Question: which of 9 crystals of space group I-4 has a minimum direct gap of 3.048 eV, within 0.200 eV? The minimum direct gap is calculated for one candidate at a time, with HSE06@PBE in GPAW 26.7.0. Geometries come from an earlier relaxation with PBE.

Listed below is the mean atomic mass of every candidate, known in advance.

```
candidate   mean atomic mass (u)
CsP4F13                    27.99
SnO2                       50.24
SrCaWMoO8                  44.62
Al2GaInN4                  36.82
Ga2HgTe4                  121.49
LiZrHfBiO6                 58.16
Al4As3PO16                 25.82
InAgW2O8                   59.86
Si9C                       26.48
```

For crystals of space group I-4, earlier results link a higher mean atomic mass with a smaller minimum direct gap in most cases. Candidates are picked with this in mind. The first calculation, for Ga2HgTe4, gives 1.267 eV. The result is below target. Next comes InAgW2O8, whose mean atomic mass is lower at 59.86 u, and it gives 2.620 eV. On a linear estimate, the required mean atomic mass is about 40.36 u. The nearest remaining crystal, Al2GaInN4 with 36.82 u, gives 3.103 eV. This is the crystal that was looked for, so the search stops here.